The following runs, performed with LDA in CP2K, seek the biaxial strain in the (001) plane that brings the mean nearest-neighbour distance of ZrNiSi2 (Pmn2_1) to 2.4049 Å, with a tolerance of 0.0020 Å. Calculations are available only at the following settings: -1.6, -0.8, 0, +0.8 and +1.6 %.

The initial setting is +1.6 %, and the corresponding result is 2.4359 Å. So far the result is too high. It is known that stretching a crystal usually moves its atoms apart. The search therefore moves to 0 %, which yields 2.4153 Å. A linear estimate based on the last two results places the target near -0.81 %. The closest setting that can be used is -0.8 %, and it yields 2.4057 Å. The deviation from the target is within the tolerance, and the search stops here.